The mean nearest-neighbour distance of WO3 (P4/nmm) should come to 1.838 Å, within 0.001 Å. The question is which biaxial strain in the (110) plane achieves this. Runs with PBE in VASP 6.6.1 are used to find out. Only -3, -2, -1 and 0 % can be used. Other settings are not available for runs.

The opening run uses -2 %. It yields 1.834 Å. So far the result is too low. Since stretching a crystal usually moves its atoms apart, the search moves to -1 %. That run gives 1.838 Å. This is within the tolerance. The search ends.